**Finding the strain along [0001] under uniaxial stress that gives Al2Ga3As3N2 (R3m) a set volume per atom**

The question is which strain along [0001] under uniaxial stress brings the volume per atom of Al2Ga3As3N2 (R3m) to 18.122 Å³, within 0.005 Å³. Each run uses MACE-MPA-0 in MACE. Only the settings -2.25, -1.5, -0.75 and 0 % are available for runs.

Starting at 0 % gives 18.188 Å³. It is known that stretching a crystal usually gives it more volume. With the current value too high, the next setting is −0.75 %, giving 18.154 Å³. On a straight line through the last two points, the target lies at about −1.46 %. A run at the nearest setting, −1.5 %, gives 18.120 Å³. That is close enough to 18.122 Å³, within tolerance, so no further run is made.